I looked for the share of Se replaced by S at which the lattice parameter a of MgSe (NiAs type) comes to 3.6805 Å, within 0.0070 Å, using r2SCAN+D4 in the unnamed code. Settings other than 0, 16.7, 66.7, 83.3 and 100 % cannot be run.

At 16.7 %, the first run gives 3.7990 Å. Since the result is too high and a single run shows no direction, I ran 83.3 % next. It gives 3.6661 Å. The results at 16.7 % and 83.3 % bracket the target. At 66.7 %, between them, the value is 3.7011 Å. Between the neighbouring settings 66.7 % and 83.3 %, the result crosses 3.6805 Å, but neither one is within the tolerance. So no available setting meets the target. The closest result is 3.6661 Å, from 83.3 %. Linear interpolation puts 3.6805 Å at about 76 %.

All runs described above are listed below in the order they were made.

```
share replaced (%)	a (Å)
16.7	3.7990
83.3	3.6661
66.7	3.7011
```